Here the search runs over 12 crystals of space group Pm that contain germanium: the aim is a density of states near the Fermi level of 0.311 states/eV per atom, within 0.010 states/eV per atom, and each candidate is calculated on its own with PBE in VASP. Before any of these values were calculated, the structures were relaxed using PBEsol. For every candidate, the mean atomic mass is known in advance:

```
candidate,mean atomic mass (u)
Ti3TaSi3Ge,60.18
CoNi2RuGe4,70.99
HfTi3Si3Ge,59.87
PdPt3SiGe3,117.20
LiAg5Ge2,86.44
CoPt3SiGe3,111.27
Ni3PdSi3Ge,54.92
PdRu3Si3Ge,70.81
CoNi2PdGe4,71.66
Ti3VSi3Ge,43.93
Ti3NbSi3Ge,49.17
TiCoNi2Ge4,64.34
```

For crystals of space group Pm that contain germanium, past results indicate that the mean atomic mass and the density of states near the Fermi level tend to move in opposite directions. A higher mean atomic mass therefore points to a lower density of states near the Fermi level, which informs the next choice.

1. The first candidate is Ti3TaSi3Ge, with a density of states near the Fermi level of 0.593 states/eV per atom.
2. Too high, so we turn to a higher mean atomic mass, choosing CoPt3SiGe3 (111.27 u), which gives 0.313 states/eV per atom.

That settles it: this is the crystal that meets the target of 0.311 states/eV per atom.